Tuning the volume per atom of W3MoO12 (Amm2): a search over strain along [010] under uniaxial stress

The aim is to find the strain along [010] under uniaxial stress at which the volume per atom of W3MoO12 (Amm2) reaches 13.970 Å³, to within 0.008 Å³. This is determined from calculations with r2SCAN in VASP 6.6.1. Results can only be obtained for -2.4, -1.2, 0, +1.2 and +2.4 %.

The initial calculation, at 0 %, returns 14.038 Å³. At this stage the result is too high. It is known that stretching a crystal usually gives it more volume, so the search moved to -1.2 %, which gave 13.995 Å³. The last two runs, joined by a straight line, reach the target at approximately -1.9 %. The next run is therefore at -2.4 %, which gives 13.955 Å³. No setting meets the tolerance. The target of 13.970 Å³ lies between the results for the neighbouring settings -2.4 % and -1.2 %, but neither is close enough. The nearer is -2.4 %, with 13.955 Å³, and a straight line between the two results reaches the target at about -1.9 %.